I searched 8 crystals with the Heusler structure that contain gold for one with a density of states near the Fermi level of 0.45 states/eV per atom, allowing 0.01 states/eV per atom either way. The density of states near the Fermi level of each candidate came from a separate WC calculation in FLEUR. Before these calculations, the structures were relaxed with PBEsol, which is a different method from the one used for the values here. For each candidate, the mean atomic mass is already known, as listed below.

```
candidate,mean atomic mass (u)
Zn2AgAu,108.90
CuAuPt2,162.67
HfAlAu2,149.85
NaAu2Sb,134.67
Mg2CdAu,89.50
ScAlAu2,116.47
TiAlAu2,117.20
Ni2AuBi,130.83
```

For crystals with the Heusler structure that contain gold, earlier results suggest a trend: the mean atomic mass and the density of states near the Fermi level tend to rise together, so those with a higher mean atomic mass mostly have a higher density of states near the Fermi level. This guides which one to pick.

The first candidate is CuAuPt2, and its density of states near the Fermi level comes out at 0.90 states/eV per atom.

The result is above the target. I therefore moved to a crystal with a lower mean atomic mass, namely ScAlAu2 (116.47 u), which gives 0.45 states/eV per atom.

This is close enough to the target of 0.45 states/eV per atom, so the search ends here, after two runs.